Exercise: at which strain along [100] under uniaxial stress does the transverse strain of TaVCN (Pmm2) reach -0.170 %, within 0.020 %? Calculations with r2SCAN in the unnamed plane-wave code answer this. The search is restricted to -1.5, -0.75, +0.75 and +1.5 %, since no other settings can be run.

At +0.75 %, the first run gives -0.123 %. With the value too high and given that a crystal that is stretched in one direction usually shrinks across it, the search moves to +1.5 %. Result: -0.238 %. The target -0.170 % falls between the results for the adjacent settings +0.75 % and +1.5 %, and neither lies within the tolerance. The closest result is -0.123 %, for +0.75 %. A linear estimate gives about +1.06 %.